This section searches 10 films with (11-20) faces for an ionisation energy of 4.86 eV, with a tolerance of 0.09 eV. The calculations use revPBE in SIESTA 5.4.2 and proceed candidate by candidate. The calculations start from structures relaxed with another method, PBE. The following table gives the band gap of the candidates. The values come from earlier calculations.

```
candidate         crystal structure    film  band gap (eV)
Al3GaPN3(11-20)                P3m1   6.6 Å            1.3
Sc2SeC(11-20)                  R-3m   7.0 Å            0.8
Al2Ga3P5(11-20)                 R3m   7.8 Å            1.4
BaCaGa4P4(11-20)              P-3m1   3.9 Å            0.8
Al4SbAsP2(11-20)                R3m  10.1 Å            0.5
CsRbI2(11-20)                  R-3m  13.5 Å            3.7
Ga2SbAs(11-20)                  R3m   8.5 Å            0.9
B2PN(11-20)                     R3m   5.8 Å            1.2
YScInN3(11-20)                 P3m1   8.4 Å            0.8
LiTaO3(11-20)                   R3c   7.8 Å            3.1
```

Among films with (11-20) faces, a larger band gap has mostly gone with a higher ionisation energy in earlier results. The search uses this to choose among the candidates.

The first candidate is Ga2SbAs(11-20). Its ionisation energy comes out as 4.55 eV.

This is too low, so a crystal with a larger band gap comes next. It is Al3GaPN3(11-20), with a band gap of 1.3 eV, and it gives 4.81 eV.

This lies within the tolerance. This crystal is the one that was sought.